Finding a crystal with a specified ionisation energy among single layers

We ask which of 11 single layers has an ionisation energy of 6.80 eV, within 0.09 eV. We compute the ionisation energy for one candidate at a time with r2SCAN in GPAW. For each candidate, the band gap is known from previous calculations. These values are shown below.

| candidate | band gap (eV) |
|---|---|
| InBr3 | 3.574 |
| InI3 | 2.225 |
| Al6TeSe5 | 2.352 |
| InCl3 | 4.608 |
| BiSb3Te3Se3 | 0.741 |
| MgGeBr6 | 2.013 |
| PtSnTe4 | 0.224 |
| ZrHf3Te2Se4S2 | 0.440 |
| VCrCl6 | 0.833 |
| Sc2Te3 | 0.967 |
| MnCl2 | 2.869 |

In earlier results for single layers, a larger band gap usually accompanies a higher ionisation energy. Candidates are chosen with this in mind.

We compute PtSnTe4 first and obtain 5.02 eV.

This falls short of the target. The next candidate has a larger band gap. We choose Al6TeSe5, with 2.352 eV, which yields 5.48 eV.

The result undershoots. A larger band gap should help, so we take InCl3 (4.608 eV). It returns 8.56 eV.

A linear estimate from the last two results suggests a band gap near 3.319 eV. The closest remaining candidate is InBr3, with 3.574 eV. Its result is 7.68 eV.

Since the value is above the target, we try MnCl2, with a smaller band gap of 2.869 eV. This gives 6.80 eV.

The search is complete after five runs, as this crystal meets the target within the tolerance.